The target is a strain normal to the plane of 0.48 % ± 0.10 % for NbCr2Si6 (C222). The biaxial strain in the (001) plane is varied, and each setting is evaluated with PBEsol in VASP. Calculations are available only at -2, -1, +1 and +2 %.

At +1 %, the first calculation yielded -0.47 %. As the result is too low and a crystal that is stretched in a plane usually gets thinner across it, the search was moved accordingly. With -2 %, 1.01 % was obtained.

A straight line through the last two runs reaches the target at about -0.9 %. The nearest available setting, -1 %, gave 0.49 %. The required value of 0.48 % is reproduced within the tolerance. No further settings were tried.

The following table collects every run described in this section, ordered as they were made.

```json
[
  {"strain (%)": 1, "normal strain (%)": -0.47},
  {"strain (%)": -2, "normal strain (%)": 1.01},
  {"strain (%)": -1, "normal strain (%)": 0.49}
]
```